We look for the biaxial strain in the (001) plane at which the density of Sn4TeSeS2 (Pm) equals 5.65 g/cm³, allowing a tolerance of 0.01 g/cm³. The answer comes from calculations with rev-vdW-DF2 in VASP 6.6.1. The runs were limited to -1.5, -1, -0.5 and 0 %, and any answer has to be chosen from among these settings.

A first calculation at 0 % yields 5.60 g/cm³. The value so far is too low. Since stretching a crystal usually lowers its density, the next setting to try is -1 %, which gives 5.69 g/cm³. From the last two runs, a linear estimate places the target at roughly -0.56 %. The next run is at -0.5 %, the closest available setting, and yields 5.65 g/cm³. This meets the target within the tolerance, and the search stops after three runs.